This section records a search for the biaxial strain in the (11-20) plane that brings the mean nearest-neighbour distance of AlIn2P3 (P3m1) to 2.4809 Å, with a tolerance of 0.0020 Å. All runs use PET-OMat-S in UPET 0.3.1. Calculations are available only at the following settings: -1, 0, +1 and +2 %.

The first setting tried is 0 %, and the value there is 2.4722 Å. It is known that stretching a crystal usually moves its atoms apart. With the current value too low, the next run therefore uses +1 % and returns 2.4813 Å. This value is acceptable, being within the tolerance, and the search concludes with two runs in all.